Target: a density of 7.020 g/cm³ for LuYAl2O6 (P4/mmm), within 0.009 g/cm³, reached by adjusting the pressure. Method: LAK, in VASP. Calculations are available only at the following settings: 0, 1.5, 3, 4.5 and 6 GPa.

At 0 GPa, the starting point, the calculation gives 6.844 g/cm³. The value so far is too low. Since pressure raises the density, the next run moves to 1.5 GPa, which gives 6.889 g/cm³. A linear estimate from the last two points puts the target near 5.9 GPa, so the run is made at 6 GPa, the closest setting available, and gives 7.022 g/cm³. The deviation from the target is now within the tolerance. The search therefore ends after three runs.

The table below lists all runs described above, in the order in which they were carried out.

| pressure (GPa) | density (g/cm³) |
|---|---|
| 0 | 6.844 |
| 1.5 | 6.889 |
| 6 | 7.022 |